# Among films that contain arsenic, one crystal with the wanted ionisation energy

Calculations with RPBE in GPAW are made for one candidate after another, to find which of 11 films that contain arsenic has an ionisation energy of 5.08 eV within 0.03 eV. The crystal structures had been relaxed beforehand with a different method, PBE.

For each candidate, previous calculations provide the band gap, as shown below.

| candidate | crystal structure | film | band gap (eV) |
|---|---|---|---|
| RbAsF6(11-20) | R-3 | 11.7 Å | 5.1 |
| Al3AsP2(100) | Pmn2_1 | 9.9 Å | 1.0 |
| Cd2AsCl(11-20) | P3m1 | 9.0 Å | 0.9 |
| AlAs(110) | zinc blende | 10.1 Å | 0.9 |
| Ga2AsP(110) | Pmc2_1 | 3.4 Å | 2.2 |
| InAs(10-10) | wurtzite | 15.1 Å | 0.5 |
| Ge15As2N18(0001) | – | 8 Å, As at the surface | 0.9 |
| Ga3AsP2(010) | Imm2 | 5.9 Å | 0.4 |
| GaInAs2(11-20) | P3m1 | 8.4 Å | 1.2 |
| Al5GaAs4P2(010) | Cm | 12.0 Å | 1.1 |
| Ga2AsN(11-20) | P3m1 | 7.3 Å | 0.6 |

For films that contain arsenic, previous results indicate that the ionisation energy is mostly higher where the band gap is larger. Candidates are chosen accordingly.

1. The search begins with Ga2AsP(110). Its ionisation energy is calculated as 5.28 eV.
2. As the value is above the target, GaInAs2(11-20) is tried next, having a smaller band gap (1.2 eV). It yields 5.05 eV.

This crystal fulfils the requirement. No further candidates are examined.